Target: a density of 8.441 g/cm³ for ReSnTe2Se2 (Pm), within 0.040 g/cm³. Setting varied: pressure. Each run is calculated with r2SCAN+rVV10 in VASP. The set of permitted settings is limited to 0, 1.5, 3 and 4.5 GPa.

The initial run is made at 0 GPa and gives 7.712 g/cm³. The current value is too low. Since pressure raises the density, the next run uses 3 GPa, which gives 8.262 g/cm³.

A straight line through the last two runs reaches the target at about 4.0 GPa. The nearest available setting is 4.5 GPa, which gives 8.467 g/cm³. This is within the tolerance of the target, and the search ends after three runs.